For MgGe2PbN4 (Cm), we search for the pressure that gives a minimum direct gap of 3.098 eV, with a tolerance of 0.006 eV. The calculations use PBE0@PBE in GPAW. Structure relaxation was done beforehand, using PBE. The settings we are able to run are 0, 2, 4 and 8 GPa, and no others.

The first run, at 0 GPa, gives 3.138 eV.

The first run, at the outermost setting, gave a value that is too high. With that, the search can only move in one direction. Next comes 4 GPa, with a result of 3.066 eV.

The linear estimate from the last two runs is about 2.2 GPa. At 2 GPa, the nearest available setting, we get 3.101 eV.

That falls within the tolerance, so the search is finished.